# Finding a crystal with a chosen minimum direct gap among crystals that contain sulfur

Among 9 crystals that contain sulfur, we want the one that reaches a minimum direct gap of 0.5 eV, within 0.1 eV. We compute the minimum direct gap with HSE06@PBE in GPAW, one crystal after another. We don't relax the structures in these runs. That step uses PBE+D3(BJ), a different method, and happens first.

The mean atomic mass is known for each crystal, and we list it below:

```
candidate   structure  mean atomic mass (u)
As4Se3S3           Cm                  63.3
Pt2SnS6         P-31m                  77.9
Hf2Sn2SeS7       P3m1                  74.8
Bi2Se2S          R-3m                 121.6
PtW2Se2S4          Cm                  94.3
WTeS            P-3m1                 114.5
HfS2             Pa-3                  80.9
Ga2SeS             Cm                  62.6
ZnS          P6_3/mmc                  48.7
```

We lean on a trend from earlier results. In crystals that contain sulfur, the ones with a higher mean atomic mass mostly show a smaller minimum direct gap, and that tells us where to look.

1. The first candidate is As4Se3S3, which gives 1.3 eV.
2. Too high. We move to a higher mean atomic mass and take PtW2Se2S4, whose mean atomic mass is 94.3 u. It gives 0.9 eV.
3. That is too high, so we pick a crystal with a higher mean atomic mass: WTeS, at 114.5 u, which gives 2.0 eV.
4. Here WTeS pulls us away from the target, contrary to what mean atomic mass suggests. So mean atomic mass is not all that matters, and we continue. Since we're above the target, we try Bi2Se2S, with its higher mean atomic mass of 121.6 u. It gives 0.5 eV.

This crystal meets 0.5 eV, and we need to look no further.